Matching a required estimated Vickers hardness within crystals of space group P3m1

The estimated Vickers hardness is to be calculated, candidate by candidate, for 12 crystals of space group P3m1 until one matches 18.8 GPa within 0.1 GPa. All runs use MACE-MPA-0 in MACE. Below, each candidate is given with its mean nearest-neighbour distance from prior calculations.

| candidate | mean nearest-neighbour distance (Å) |
|---|---|
| Ga4In4As5P3 | 2.506 |
| Ga3SbAs2 | 2.516 |
| In3SbAs2 | 2.710 |
| Al8Sb3As3P2 | 2.490 |
| GaBSbP | 2.181 |
| In6As3P2N | 2.515 |
| Al6As3P2N | 2.298 |
| Ga6As3P2N | 2.319 |
| Al3As2P | 2.427 |
| AlGa2As2N | 2.214 |
| In6As5N | 2.548 |
| GeSiC2 | 1.935 |

Earlier results for crystals of space group P3m1 show that a larger mean nearest-neighbour distance mostly goes with a lower estimated Vickers hardness, which guides the choice of candidates.

We start with AlGa2As2N, which gives 5.0 GPa.

Since the value lies below the target, we choose GeSiC2, a crystal with a smaller mean nearest-neighbour distance (1.935 Å). It returns 18.8 GPa.

This is the crystal sought, and the search ends after two runs.